# Matching a prescribed lattice parameter a within crystals of space group Fd-3m that contain oxygen

This section identifies which of 10 crystals of space group Fd-3m that contain oxygen has a lattice parameter a of 8.455 Å, within 0.090 Å. The lattice parameter a is calculated for one candidate at a time with SevenNet-l3i5 in SevenNet 0.13.0. The candidates and their previously known mean atomic mass are as follows.

| candidate | mean atomic mass (u) |
|---|---|
| TiO2 | 26.6 |
| Sc2Zr2O7 | 34.9 |
| Sc2Ti2O7 | 27.1 |
| Sc2Sn2O7 | 39.9 |
| Sc2Hf2O7 | 50.8 |
| La2Mn2O7 | 45.4 |
| CuO2 | 31.8 |
| Ta2Mn2O7 | 53.1 |
| SiO2 | 20.0 |
| CuReO4 | 52.3 |

The choice of candidates rests on a trend seen in earlier results for crystals of space group Fd-3m that contain oxygen, where a higher mean atomic mass mostly comes with a larger lattice parameter a.

For the first candidate, La2Mn2O7, the calculation gives 10.393 Å. As the result exceeds the target, the next candidate has a lower mean atomic mass. This is TiO2, at 26.6 u, which gives 8.410 Å. With its result inside the tolerance, this crystal is the one sought, and no further candidates are examined.